Which of 11 films that contain lead has an ionisation energy of 4.891 eV, within 0.070 eV? To answer this, the ionisation energy is computed with PBEsol, using GPAW, for one candidate at a time. The following table summarizes the band gap of the candidates, as obtained in earlier calculations.

| candidate | crystal structure | film | band gap (eV) |
|---|---|---|---|
| SnPb2TeSe2(100) | Imm2 | 4.4 Å | 0.95 |
| SiPbC2(11-20) | P3m1 | 5.1 Å | 0.15 |
| Sn2PbTe2Se(11-20) | P3m1 | 8.8 Å | 0.59 |
| PbTe(001) | rock salt | 16.1 Å | 0.74 |
| Sn2Pb3S5(010) | C2/m | 11.7 Å | 0.95 |
| BaPbS2(11-20) | R-3m | 6.5 Å | 0.58 |
| PbSO3(001) | Pnma | 6.8 Å | 3.41 |
| SrPbF4(11-20) | R-3m | 8.3 Å | 4.78 |
| CdPb2S3(100) | Immm | 4.0 Å | 1.85 |
| Pb3Te2Se(110) | I4/mmm | 6.3 Å | 0.91 |
| Pb2TeS(11-20) | R-3m | 8.7 Å | 1.04 |

Earlier results for films that contain lead indicate that the band gap and the ionisation energy mostly rise together. Candidates with a larger band gap are therefore expected to have a higher ionisation energy. Starting with Sn2PbTe2Se(11-20), the search obtains an ionisation energy of 4.576 eV. Because the last result is too low, the search moves to a crystal with a larger band gap, namely Pb2TeS(11-20) (1.04 eV). The result is 4.741 eV. The last two results, joined by a straight line, indicate a band gap of about 1.45 eV. The next candidate is therefore CdPb2S3(100), whose band gap of 1.85 eV is closest, and the calculation gives 4.887 eV. For CdPb2S3(100), the result of 4.887 eV agrees with 4.891 eV within the tolerance, completing the search after three runs.